Which of 11 crystals of three elements has a minimum direct gap of 0.769 eV, to within 0.080 eV? To answer this, candidates are calculated one after another with PBEsol, using FLEUR. Before the present calculations, r2SCAN had been used to relax the crystal structures.

The known values of mean atomic mass for the candidates are collected in the table below.

```
candidate              mean atomic mass (u)
Al3AsP2 (P3m1)                        36.30
Al2TeSe4 (I4/m)                       71.06
ZnWO4 (P2/c)                          52.20
Ga3AlAs4 (P3m1)                       66.98
TlCu7O4 (P2/m)                        59.43
TiAlAu (half-Heusler)                 90.61
InAgS2 (I-42d)                        71.70
B3As2P (Imm2)                         35.54
AlInAs2 (I-42d)                       72.91
Pb2SeS (Pmn2_1)                      131.36
HfSiC2 (R3m)                          57.65
```

Among crystals of three elements, earlier results indicate that a higher mean atomic mass mostly goes with a smaller minimum direct gap. The selection of candidates is guided accordingly.

The first candidate is Al2TeSe4, whose minimum direct gap comes out as 1.787 eV. The result lies above the target. Accordingly, TiAlAu was selected, whose mean atomic mass of 90.61 u is higher. Its calculation yielded 0.760 eV. This identifies the crystal sought, and no further candidates need to be examined.